### Finding the strain along [001] under uniaxial stress at which TiAl3 (I4/mmm) reaches the wanted mean nearest-neighbour distance

For TiAl3 (I4/mmm), the aim is to find the strain along [001] under uniaxial stress at which the mean nearest-neighbour distance becomes 2.6942 Å, within 0.0005 Å. This was done with PBEsol, using the unnamed code. Keep in mind that we can run it at -0.8, 0, +0.8 and +1.6 %, and at no other setting.

I started at 0 %, which gave 2.6976 Å. This is above the target, but a single run doesn't show which way to move. A second run at +1.6 % gave 2.6914 Å. A straight line through the last two runs reaches the target at about +0.88 %. The nearest setting available is +0.8 %, which gave 2.6944 Å. This result is close enough to 2.6942 Å, so no further runs are needed. The search took three runs in total.